## Locating a wanted longitudinal speed of sound among crystals with the wurtzite structure

To find a longitudinal speed of sound of 5.36 km/s, within 0.30 km/s, among 12 crystals with the wurtzite structure, we evaluate the candidates one at a time with PBEsol in the unnamed code. Earlier calculations give the mean nearest-neighbour distance of each candidate, as the table below lists.

```
candidate  mean nearest-neighbour distance (Å)
CdSe                                      2.63
SiSn                                      2.59
InN                                       2.16
BN                                        1.56
AlN                                       1.89
MgO                                       1.98
HgS                                       2.54
CdS                                       2.52
CdTe                                      2.81
CuO                                       1.89
CdO                                       2.18
HgSe                                      2.65
```

The search draws on a trend among crystals with the wurtzite structure: in earlier results, those with a larger mean nearest-neighbour distance mostly show a lower longitudinal speed of sound.

1. A calculation for AlN, the first candidate, yields 10.51 km/s.
2. The value lies above the target, and CdS, with a larger mean nearest-neighbour distance of 2.52 Å, comes next. The calculation yields 4.17 km/s.
3. The value lies below the target, and CdO, with a smaller mean nearest-neighbour distance of 2.18 Å, comes next. The calculation yields 4.32 km/s.
4. Too low, so we pick a crystal with a smaller mean nearest-neighbour distance. The choice is InN, at 2.16 Å, which gives 5.48 km/s.

This crystal is the one the search looks for, so the search ends.